In this example we wanted to know at which strain along [111] under uniaxial stress the magnetocrystalline anisotropy per volume of MnAu2Sn (Heusler) reached -0.39 MJ/m³, within 0.04 MJ/m³. We answered this with PBEsol calculations in GPAW. We could only run calculations at -1.5, -0.75, 0, +0.75 and +1.5 %, so we limited the search to these settings.

The first run, at 0 %, gave 0.00 MJ/m³. The value was above the target, but a single run did not show the direction to move in. We tried -0.75 % next and got -0.19 MJ/m³. From the last two points, a straight line gave about -1.54 % for the target. The nearest available setting was -1.5 %. It gave -0.37 MJ/m³. This was within the tolerance, so the search stopped here.